The task is to find the biaxial strain in the (001) plane at which KMgF3 (cubic perovskite) has a band gap of 7.02 eV, within 0.01 eV. The calculations use PBEsol in GPAW. The available settings are limited to 0, +0.8, +1.6 and +2.4 %.

At +1.6 %, the first calculation gives 6.93 eV.

The result lies below the target. The direction is not yet known from a single run. A second run at +0.8 % gives 7.02 eV. This matches the target of 7.02 eV within the tolerance. The search stops here.